Finding the right biaxial strain in the (110) plane for the density of Ge3N4 (I-43d)

Our aim was to tune the biaxial strain in the (110) plane until the density of Ge3N4 (I-43d) came within 0.01 g/cm³ of 5.59 g/cm³. All runs were done in MACE with MACE-MPA-0. The runs were limited to -2.25, -1.5, -0.75 and 0 %, so no other settings were available to us.

The first run, at 0 %, gives 5.51 g/cm³.

So far the value is too low. We know that stretching a crystal usually lowers its density, so the next step was -0.75 %, which gave 5.57 g/cm³.

We moved in the right direction, just not far enough. Going on to -1.5 % gives 5.63 g/cm³.

Neither -1.5 % nor -0.75 % gets within the tolerance of the target, even though 5.59 g/cm³ lies between their results and no setting lies between them. The best we have is -0.75 % at 5.57 g/cm³. Interpolating linearly gives an estimate of about -1.00 %.